Selection of a crystal by minimum direct gap among crystals of 5 elements

Target: a minimum direct gap of 5.320 eV, within 0.200 eV. Candidates: 13 crystals of 5 elements. Method: PBE in Quantum ESPRESSO, one candidate per run.

Values of mean nearest-neighbour distance for each candidate, from earlier calculations, are listed below.

```
candidate            mean nearest-neighbour distance (Å)
NaLiTaNbO6 (C2)                                    2.003
Cs2InSbBrCl5 (I4mm)                                2.954
Cs2ScInBrCl5 (I4mm)                                2.863
BaLi2MgP2O8 (P-3)                                  1.751
SrZrHfSnO6 (R3m)                                   2.130
Na2Sr6BiSbO12 (R-3)                                2.231
ZrHfTiGeO8 (I-4)                                   1.878
Li2Pt4BiAsO8 (P4mm)                                2.008
RbBe2BO3F2 (R32)                                   1.624
BaNa2MgP2O8 (P-3)                                  1.809
KPbCO3F (P-6m2)                                    1.863
MgH4BrClO2 (Cm)                                    1.398
HfZn4Si2GeN8 (P1)                                  1.867
```

The selection uses a trend from earlier results for crystals of 5 elements: where the mean nearest-neighbour distance is larger, the minimum direct gap is mostly smaller.

SrZrHfSnO6 is calculated first and gives 3.466 eV. Since the value is below the target, BaLi2MgP2O8 is chosen next for its smaller mean nearest-neighbour distance of 1.751 Å. It yields 5.861 eV. A linear estimate from the last two results gives a mean nearest-neighbour distance of roughly 1.837 Å. The closest remaining candidate is KPbCO3F (1.863 Å), with a result of 3.738 eV. From a straight line through the two most recent results, the target lies at a mean nearest-neighbour distance of about 1.780 Å. The next run is therefore BaNa2MgP2O8 (mean nearest-neighbour distance 1.809 Å), giving 5.262 eV. This meets the target of 5.320 eV, so the search ends with this crystal after four runs.